The search seeks, among 13 crystals of four elements, one with a volume per atom of 31.756 Å³ to within 0.800 Å³, calculating each candidate in turn with MACE-MPA-0 in MACE. Each candidate's mean atomic mass, known in advance, is given below.

| candidate | mean atomic mass (u) |
|---|---|
| HfNb2SiC2 (P3m1) | 69.4 |
| La10Sn6ICl (P-31m) | 125.8 |
| ZrHf2TiO8 (P2/m) | 52.0 |
| GaInBi2Se6 (P-6m2) | 107.6 |
| NbGeSnC (P3m1) | 74.1 |
| SrZrSeO2 (P4/mmm) | 58.0 |
| BeCoNiGe (F-43m) | 49.8 |
| ZrPt3Si2Ge2 (Pm) | 109.7 |
| Zn2Al3InO8 (R-3m) | 32.5 |
| AlIn3As2P2 (Cmm2) | 72.9 |
| CrCo2NiB4 (Pm) | 34.0 |
| La2CdGeO6 (P4/mmm) | 55.9 |
| HfTaMoC3 (P-3m1) | 81.9 |

For crystals of four elements, earlier results indicate that the volume per atom mostly rises with the mean atomic mass: a higher mean atomic mass usually means a larger volume per atom. This informs the selection.

The first candidate, GaInBi2Se6, gives a volume per atom of 29.279 Å³.

Since the value is too low, ZrPt3Si2Ge2 follows, with its higher mean atomic mass of 109.7 u. The result is 17.084 Å³.

The result for ZrPt3Si2Ge2 moved away from the target, against the rule of thumb, so mean atomic mass is not the only factor. To raise the result, La10Sn6ICl, with a higher mean atomic mass of 125.8 u, is calculated next: 32.080 Å³.

This meets the target of 31.756 Å³ within the tolerance, so the crystal is the one looked for.